**Band gap of Li2PNO2 (Cmc2_1) as a function of biaxial strain in the (010) plane**

The task: find the biaxial strain in the (010) plane at which the band gap of Li2PNO2 (Cmc2_1) comes to 7.07 eV, within 0.02 eV. The runs use HSE06@PBE in GPAW. All structures come from an earlier relaxation with PBEsol. Only a limited set of settings is available. It consists of 0, +1, +2 and +3 %.

The first run, at 0 %, gives 7.45 eV. At the end of the range, the first run gave a value that is too high. That leaves settings on one side only. Next is +2 %, which gives 7.22 eV.

Next comes a linear estimate. The last two runs point to about +3.3 %. At +3 %, the closest setting, the result is 7.07 eV. That is close enough to 7.07 eV. The search stops after three runs.